I wanted to know at which biaxial strain in the (11-20) plane the volume per atom of SiGe3 (R3m) reaches 22.329 Å³, within 0.080 Å³. I answered this with calculations using Tersoff in LAMMPS. Calculations are possible at -2.4, -1.2, 0, +1.2 and +2.4 % only, and at no other setting.

A first calculation at 0 % gives 21.936 Å³. The current value is too low. From physics, stretching a crystal usually gives it more volume. The next setting is therefore +2.4 %, and there the value is 22.739 Å³. The linear estimate from the last two runs is about +1.2 %. I used +1.2 %, the nearest setting available, and it gives 22.338 Å³. That result lies close enough to the target of 22.329 Å³, and the search stops after three runs.